Using PBE0@PBE in GPAW, candidates from 9 crystals of four elements are calculated in turn to find a band gap of 2.5 eV, within 0.1 eV. Structures were relaxed beforehand with PBEsol.

The mean atomic mass is already known for every candidate and is listed below.

```
candidate    structure  mean atomic mass (u)
Mg2GeSnO6           Cm                  33.6
SrLi4Se2Cl2     P4/mmm                  38.2
Zn2AlGa3O8        R-3m                  35.4
HfSiGe2O8           Pm                  40.0
Zn2GeSnN4           Pc                  47.3
KLaZr2O6        P4/mmm                  45.6
RbLuAsI            R3m                 115.6
K3TaNb2O9           Cm                  41.9
SrGaGeH           P3m1                  57.7
```

For crystals of four elements, earlier calculations found a smaller band gap mostly where the mean atomic mass is higher. The next candidate is picked on that basis. Starting with Zn2AlGa3O8: 5.4 eV. Since the value is too high, SrGaGeH is tried next for its higher mean atomic mass of 57.7 u. It gives 1.6 eV. A straight line through the last two results puts the target at a mean atomic mass of about 52.4 u. Of those left, Zn2GeSnN4 comes nearest (47.3 u) and gives 2.7 eV. Zn2GeSnN4 gave the closest result, 2.7 eV. By the rule guiding the search and the results so far, the wanted crystal needs its mean atomic mass between 47.3 u and 57.7 u. No untried candidate is in that window, so the search stops after three runs.